A crystal with a Fermi velocity of 4.127 ×10⁵ m/s, within a tolerance of 0.200 ×10⁵ m/s, is sought among 9 crystals of space group P-3m1. Calculations are performed one crystal at a time, with LDA in SIESTA. The crystal structures used here had previously been relaxed with PBE. The candidates and their previously known mean atomic masses are as follows.

```
candidate	mean atomic mass (u)
TaVN2	64.98
TiCuS2	43.88
CuAuSn2	124.48
CoAg	83.40
MnZnTe2	93.88
NiPd	82.56
VCuS2	44.65
NiCu2Ag	73.41
TaMoN2	76.23
```

Among crystals of space group P-3m1, a higher mean atomic mass has mostly been found together with a higher Fermi velocity in earlier results, and the search is guided accordingly.

The search begins with TaMoN2, giving 6.122 ×10⁵ m/s.

To bring the value down, the search moved to a lower mean atomic mass: TaVN2, with 64.98 u, gave 2.866 ×10⁵ m/s.

Joining the last two results by a straight line, the target corresponds to a mean atomic mass of approximately 69.34 u. The calculation for NiCu2Ag, the nearest remaining candidate at 73.41 u, gave 5.073 ×10⁵ m/s.

After three runs, the search was concluded. According to the guiding rule and the values computed so far, a suitable crystal would be expected to have a mean atomic mass in the range from 64.98 u to 73.41 u. None of the remaining candidates lies in this range. Of the crystals examined, NiCu2Ag came closest, with 5.073 ×10⁵ m/s.